This exercise finds the strain along [001] under uniaxial stress giving ScNbO4 (P2/c) a volume per atom of 11.702 Å³, within 0.009 Å³. All runs are r2SCAN+SOC calculations in the unnamed plane-wave code. The choice of settings is limited to -2, -1, 0, +1 and +2 %.

At -1 %, the first calculation yields 11.591 Å³. The value so far is too low. Since stretching a crystal usually gives it more volume, the next run uses +1 %. It gives 11.682 Å³.

Still on the same side of the target, we go on to +2 %. This gives 11.728 Å³. The search ends without a setting inside the tolerance. The results for +1 % and +2 %, which are neighbours, enclose the target of 11.702 Å³. Of these, +1 % comes closest with 11.682 Å³. Drawing a straight line between them gives about +1.4 % for the target.

The following table summarizes every run in the order in which it was performed.

| strain (%) | volume per atom (Å³) |
|---|---|
| -1 | 11.591 |
| 1 | 11.682 |
| 2 | 11.728 |